There are 13 crystals that contain magnesium to choose from, and the aim is a minimum direct gap of 0.752 eV, within 0.100 eV. Each candidate's minimum direct gap is computed separately at the revTPSS level in VASP. Earlier calculations give the formation energy of each candidate, as listed in the table below.

| candidate | formation energy (eV/atom) |
|---|---|
| Mg4Se3S (R3m) | −1.3506 |
| MgF2 (fluorite) | −3.3914 |
| Mg4Te3Se (P-43m) | −0.9958 |
| Mg4TeSe3 (R3m) | −1.1955 |
| RbMgBi (P4/nmm) | −0.4847 |
| MgHg3Te4 (P-43m) | −0.2901 |
| KMgBi (P4/nmm) | −0.4905 |
| CsMgBi (P4/nmm) | −0.5021 |
| MgZn2Hg2S5 (Imm2) | −0.6073 |
| Mg4ZrSi2SnN8 (P1) | −1.0233 |
| NaMgBi (P4/nmm) | −0.4151 |
| MgSe (NiAs type) | −1.3570 |
| Mg2TaAlO6 (P4/mmm) | −2.5082 |

Which candidate to try is decided with reference to crystals that contain magnesium, for which earlier work shows that a higher formation energy is mostly accompanied by a smaller minimum direct gap. We begin with NaMgBi, which gives 0.279 eV. To raise the result, a candidate with a lower formation energy is needed, and MgZn2Hg2S5 (−0.6073 eV/atom) is calculated next, giving 1.136 eV. Of the candidates not yet calculated, CsMgBi, with a formation energy of −0.5021 eV/atom, lies nearest to the linear estimate of −0.5212 eV/atom. It gives 0.735 eV. The result agrees with the target of 0.752 eV to within the tolerance, so this crystal is the one required.